## Target minimum direct gap: candidates among crystals that contain arsenic

Using VASP 6.6.1 with LAK, we calculate the minimum direct gap of 15 crystals that contain arsenic one by one until one comes to 0.74 eV, within 0.07 eV. Before these calculations, all structures were relaxed with a different method, r2SCAN.

The mean atomic masses of the candidates, known in advance, are:

```
candidate     structure  mean atomic mass (u)
In5As4P              Cm                 90.48
Al4As2PN            I-4                 37.84
InPbAsSe            R3m                118.98
Al5SbAs3P            Cm                 51.24
Al3In2As4P         Imm2                 64.12
LaAsTe             Pnma                113.81
Ga5SbAs3P            Cm                 72.61
CaSiAsP      I2_12_12_1                 43.51
AlGa2Sb2As         Imm2                 80.81
AlIn7AsP7            Pm                 70.15
Al5As4P            Imm2                 46.56
AlGaIn2As4          R3m                 78.25
InAs        zinc blende                 94.87
In4As2PN            I-4                 81.76
Al4As3P             R3m                 45.46
```

Among crystals that contain arsenic, a higher mean atomic mass has mostly gone with a smaller minimum direct gap in earlier results, and the search uses this as a guide. The first candidate is LaAsTe, and its minimum direct gap comes out as 0.34 eV. The result falls short of the target. We move to a lower mean atomic mass and take InAs (94.87 u), which yields 0.54 eV. A linear estimate from the last two results gives a mean atomic mass of about 75.93 u. The closest remaining candidate is AlGaIn2As4, at 78.25 u, which yields 0.78 eV. The result is close enough to 0.74 eV, and this crystal completes the search.